# Search over strain along [0001] under uniaxial stress for a target uniaxial stress of CrSi2 (P6_222)

Using SevenNet with SevenNet-l3i5, I looked for the strain along [0001] under uniaxial stress at which the uniaxial stress of CrSi2 (P6_222) came to -1.3 GPa, allowing a deviation of 0.2 GPa. The set of settings open to calculation was -1, -0.5, +0.5 and +1 %, and nothing else.

My first run was at +1 %. It gave 2.4 GPa. With the result too high, I used the fact that more stretching needs more tensile stress to pick the side of the next step. +0.5 % gave 1.2 GPa. A linear estimate from the previous two points gave about -0.54 %. I ran the nearest available setting, -0.5 %, which gave -1.2 GPa. That met the target: at -0.5 % the value was -1.2 GPa, against -1.3 GPa, after three runs in total.

All runs mentioned so far are collected below in the order they were carried out.

| strain (%) | uniaxial stress (GPa) |
|---|---|
| 1 | 2.4 |
| 0.5 | 1.2 |
| -0.5 | -1.2 |